# A target longitudinal speed of sound among crystals of space group P-3m1 that contain nitrogen

Among 13 crystals of space group P-3m1 that contain nitrogen, I look for one with a longitudinal speed of sound of 5.878 km/s, allowing 0.100 km/s either way. Each candidate is calculated separately with MACE-MPA-0 in MACE.

The table below gives the mean atomic mass of each candidate, which is known in advance.

| candidate | mean atomic mass (u) |
|---|---|
| NbVN2 | 42.97 |
| Ti2MoN3 | 38.95 |
| TiVN2 | 31.71 |
| CrMo2N3 | 47.65 |
| ZrNb2CN2 | 52.84 |
| CrMo3C2N2 | 48.99 |
| Sc5AlN6 | 27.98 |
| HfNb2CN2 | 67.39 |
| ZrMoN2 | 53.80 |
| Hf3CN2 | 95.92 |
| Sc2InN3 | 41.13 |
| Hf3Nb2SiN6 | 69.45 |
| Hf5NbN6 | 89.12 |

For crystals of space group P-3m1 that contain nitrogen, earlier results suggest that the longitudinal speed of sound is mostly lower where the mean atomic mass is higher. I let this guide the search.

I start with Ti2MoN3, whose longitudinal speed of sound comes out as 7.703 km/s. The result lies above the target. Next I take HfNb2CN2, with a higher mean atomic mass of 67.39 u, and obtain 6.614 km/s. The linear estimate from the last two results is a mean atomic mass of about 86.61 u. Among the remaining crystals, Hf5NbN6 with 89.12 u is nearest, and its result is 5.900 km/s. So this is the crystal the search was after, and I stop here.